Search for the biaxial strain in the (11-20) plane that gives Mg4Ta2O9 (P-3c1) a target in-plane stress

The question is at which biaxial strain in the (11-20) plane the in-plane stress of Mg4Ta2O9 (P-3c1) reaches 6.915 GPa, within 0.700 GPa. Calculations with r2SCAN in VASP 6.6.1 answer it. Calculations can be performed at -2.4, -1.2, +1.2 and +2.4 % and at no other setting.

The search starts at +1.2 %. The result is 3.584 GPa. The last result was too low. It follows from physics that more stretching needs more tensile stress. The search accordingly proceeds to +2.4 %. The run gives 6.870 GPa. The tolerance is met. The search concludes with two runs in total.